The task: find the biaxial strain in the (001) plane that gives SrCu2O3 (Cmmm) a volume per atom of 14.22 Å³, within 0.03 Å³. We calculate with RPBE in SIESTA 5.4.2. Only a fixed set of settings is available: -3, -2, -1 and 0 %.

The search starts at 0 %, with a result of 14.42 Å³.
Our current result is too high. Because stretching a crystal usually gives it more volume, we choose -2 % next. That run gives 14.00 Å³.
Fit a straight line to the last two points. It predicts the target at about -1.0 %. At -1 %, the nearest setting, we obtain 14.21 Å³.
The result is within the tolerance, so no further run is needed.